The biaxial strain in the (100) plane is varied until the density of SiGeSn2O8 (Pmmm), calculated with PBE in VASP, lies within 0.010 g/cm³ of 5.800 g/cm³. Calculations are available only at -1, 0, +1 and +2 %.

Starting at 0 %, the value is 5.952 g/cm³.

The value so far is too high. Since stretching a crystal usually lowers its density, the next setting is +2 %, which gives 5.796 g/cm³.

The result is within the tolerance, and no further run is needed.